On the pressure needed for a given band gap in Al3Ga3Bi2Sb3As (Cm)

The question here is the pressure at which Al3Ga3Bi2Sb3As (Cm) attains a band gap of 0.16 eV, within 0.03 eV, and it is answered by calculations with PBE in GPAW. Runs could be performed at 0, 1.5, 3, 4.5 and 6 GPa and at no other settings.

The first run, at 0 GPa, gives 0.00 eV. With the first run placed at the extreme end of the range and its result too low, the search could only move in one direction. 3 GPa was therefore tried next, giving 0.34 eV. A straight line through the last two runs reaches the target at about 1.4 GPa. The nearest available setting is 1.5 GPa, which gives 0.16 eV. With 0.16 eV at 1.5 GPa, the search ends after three runs.